The question here is which of 13 crystals that contain barium has a Grüneisen parameter of 1.355, to within 0.040. We calculate the Grüneisen parameter for one candidate at a time with PBEsol in Quantum ESPRESSO. Earlier calculations provide the formation energy for every candidate, shown here.

| candidate | formation energy (eV/atom) |
|---|---|
| BaIF (P4/nmm) | −3.016 |
| BaTe (rock salt) | −1.779 |
| BaSr3Cl8 (Pm-3m) | −2.589 |
| BaH2 (Pnma) | −0.544 |
| BaPb (Cmcm) | −0.628 |
| BaMg2SbAs (C2/m) | −0.855 |
| BaNaP (P-62m) | −0.797 |
| BaSrBrN (P2/m) | −1.364 |
| BaO (rock salt) | −2.587 |
| BaSi2 (P4_332) | −0.422 |
| BaSrCl4 (P4/mmm) | −2.605 |
| BaSr3 (Fm-3m) | 0.005 |
| Ba3Sr (Fm-3m) | 0.004 |

In earlier work on crystals that contain barium, the Grüneisen parameter has generally been smaller where the formation energy is higher, so we pick candidates with that in mind.

For BaSi2, the first candidate, the calculated Grüneisen parameter is 1.283.

This is below the target, so we move to a crystal with a lower formation energy, namely BaPb (−0.628 eV/atom), which gives 1.327.

This is the crystal in question, found after two runs.